Using LAMMPS with rigid-ion Morse, we vary the biaxial strain in the (010) plane for ZrO2 (P2_1/c) until its volume per atom comes to 11.684 Å³, within 0.020 Å³. The setting can take the values -2.25, -1.5, -0.75 and 0 %, and runs at intermediate settings are not possible.

The search begins at 0 %, which gives 11.797 Å³. So far the result is too high. It is known that stretching a crystal usually gives it more volume. This points to -1.5 % as the next setting, which yields 11.563 Å³. Drawing a straight line through the last two points gives about -0.72 %. The nearest setting we can use, -0.75 %, yields 11.680 Å³. With this, the target is met and the search is complete.